One candidate at a time, the maximum gap near the Fermi level of 10 lithium-doped crystals that contain oxygen is calculated with PBEsol in Quantum ESPRESSO until one comes to 3.3 eV, within 0.1 eV. The distance to the site's neighbours of each candidate is known from previous calculations:

```
candidate,crystal structure,defect,mean distance to neighbours (Å)
Na2Ta4O11,R-3c,"Li-doped, cell of 34 atoms",2.541
Cu2GeO4,I4_1/amd,"Li-doped, cell of 28 atoms",1.974
MnCuO2,P-1,"Li-doped, cell of 32 atoms",1.822
InGaZnO4,R3m,"Li-doped, cell of 28 atoms",2.015
MgZnO2,P4/mmm,"Li-doped, −1.5% biaxial strain in the (001) plane, cell of 32 atoms",2.132
Mg3ZnO4,Pm-3m,"Li-doped, cell of 32 atoms",2.149
MgZn2O3,P3m1,"Li-doped, cell of 36 atoms",1.978
MgO2,R-3m,"Li-doped, cell of 24 atoms",2.105
BaNaSrClO6,F-43m,"Li-doped, cell of 40 atoms",2.207
MgH2O2,–,"Li-doped, sheet, cell of 35 atoms",2.147
```

For lithium-doped crystals that contain oxygen, previous results link a larger distance to the site's neighbours to a larger maximum gap near the Fermi level in most cases, which informs the next choice.

For Li-doped InGaZnO4, the first candidate, the maximum gap near the Fermi level comes out as 1.7 eV.

This is too low, so the next candidate has a larger distance to the site's neighbours: Li-doped Mg3ZnO4, with 2.149 Å. It gives 3.3 eV.

This is the crystal that was looked for, after two runs.